At which strain along [100] under uniaxial stress does the volume per atom of HfO2 (P4_2/nmc) reach 10.965 Å³, within 0.010 Å³? This is determined here through PET-OMAD-S calculations in UPET. Only the settings -1.5, 0, +1.5 and +3 % are accessible to the calculations.

At 0 %, the initial calculation yields 10.864 Å³. At this stage the result is too low. It is known that stretching a crystal usually gives it more volume. The search therefore moves to +3 %, where the value is 10.991 Å³. Since the target falls between the values at 0 % and +3 %, the next run is made at +1.5 %, between them, and yields 10.925 Å³. Although the target of 10.965 Å³ lies between the results for the neighbouring settings +1.5 % and +3 %, neither is within the tolerance. The closest result belongs to +3 %, namely 10.991 Å³. By linear interpolation, the target would be reached at approximately +2.4 %.